This search looked for a crystal among 11 strontium-doped crystals that contain potassium whose change in volume per atom came to -1.27 % within 0.03 %, calculating each candidate in turn with MACE-MPA-0 in MACE.

Earlier calculations had already given the distance to the site's neighbours of every candidate. These values were as follows.

```
candidate  crystal structure                                                               defect  mean distance to neighbours (Å)
K                        bcc                                           Sr-doped, cell of 32 atoms                             4.53
KCrS2                   R-3m                                           Sr-doped, cell of 28 atoms                             3.02
KNbO3                   P4mm                                           Sr-doped, cell of 40 atoms                             2.84
KZnP                P6_3/mmc   Sr-doped, −1% biaxial strain in the (0001) plane, cell of 24 atoms                             3.40
KAuC2N2                  R-3                                           Sr-doped, cell of 36 atoms                             2.64
K3LiGe4                 Pnma                                           Sr-doped, cell of 32 atoms                             3.83
K2MgH4                I4/mmm  Sr-doped, +3.6% biaxial strain in the (001) plane, cell of 63 atoms                             2.63
KBa2AsBr2              P-6m2                                           Sr-doped, cell of 24 atoms                             3.42
KPd2O3                  R-3m                                           Sr-doped, cell of 48 atoms                             2.62
KLiTe                 P4/nmm                                           Sr-doped, cell of 24 atoms                             3.47
RbKH2                 P4/mmm                                           Sr-doped, cell of 32 atoms                             2.58
```

Among strontium-doped crystals that contain potassium, a larger distance to the site's neighbours had mostly gone with a smaller change in volume per atom in earlier results, and the candidates were chosen accordingly. Calculation began with Sr-doped KLiTe, whose change in volume per atom came out at -0.74 %. The value lay above the target. Sr-doped K3LiGe4, with a larger distance to the site's neighbours of 3.83 Å, was calculated next and gave -1.29 %. With this result, the crystal that had been sought was found after two runs.